**Finding the biaxial strain in the (001) plane that gives Al2Ga2As3P (P-4m2) a chosen band gap**

Which biaxial strain in the (001) plane gives Al2Ga2As3P (P-4m2) a band gap of 1.093 eV, to within 0.006 eV? LDA runs in CP2K settle this. Relaxation of the structures was done first, with r2SCAN. The accessible settings are limited to -1, -0.5, 0, +0.5 and +1 %.

First run: 0 %, giving 1.069 eV. The value is below the target, but one run cannot show the direction. At -0.5 % the result is 1.089 eV. The result is close enough to 1.093 eV, and the search is complete after two runs.